# Finding the pressure that gives TiO2 (P4_2/nmc) a chosen volume per atom

At which pressure does TiO2 (P4_2/nmc) reach a volume per atom of 9.651 Å³, within 0.040 Å³? We answer this with LAK calculations in VASP. Runs can only be done at 0, 4, 8 and 16 GPa.

First, at 0 GPa: 10.116 Å³.

So far the result is too high. Given that pressure lowers the volume per atom, 8 GPa is the natural next step, and it gives 9.648 Å³.

That is close enough to the target of 9.651 Å³, and the search stops here.

For exactly 9.651 Å³, interpolation between runs suggests about 7.95 GPa.